### Locating the share of In replaced by Sn at which In2SbAs (P-4m2) reaches a target lattice parameter c

At which share of In replaced by Sn does the lattice parameter c of In2SbAs (P-4m2) reach 12.4391 Å, within 0.0100 Å? This is answered with PET-OMat-S+D3(BJ) calculations in UPET. Runs are available only at 0, 6.25, 12.5 and 25 %.

Run 1 at 0 % yields 12.6311 Å.

Run one sat at the edge of the available settings and came out too high. With one side left to search, 12.5 % is next. Result: 12.6061 Å.

Not far enough yet. Continuing in the same direction to 25 %: 12.4338 Å.

This is within tolerance. The search ends.

The interpolated setting for exactly 12.4391 Å is about 24.62 %.